**Ni (hcp): the biaxial strain in the plane normal to [001] needed for a wanted volume per atom**

At which biaxial strain in the plane normal to [001] does the volume per atom of Ni (hcp) reach 10.35 Å³, within 0.01 Å³? I answer this with r2SCAN calculations in the unnamed plane-wave code. The settings I can compute are limited to -1.67, -1.38, -0.95, -0.63 and 0 %.

Run one, at 0 %: 10.54 Å³. So far the result is too high. Because stretching a crystal usually gives it more volume, the next run used -0.95 %. It gives 10.41 Å³. The linear estimate from the last two runs is about -1.39 %. I run the closest setting, -1.38 %, and get 10.35 Å³. This result lies within the tolerance of the target, and I stop after three runs.